At which pressure does H4C8N (P-1) reach a density of 1.61 g/cm³, within 0.01 g/cm³? We answer that by running rVV10 calculations in VASP 6.6.1. Keep in mind that the choices are 0, 1, 2 and 3 GPa. We can't do a run at any other setting.

Starting at 0 GPa, we get 1.46 g/cm³.

The value so far is too low, and we know that pressure raises the density. That points us to 2 GPa, which gives 1.61 g/cm³. So we're within the tolerance, and that ends the search.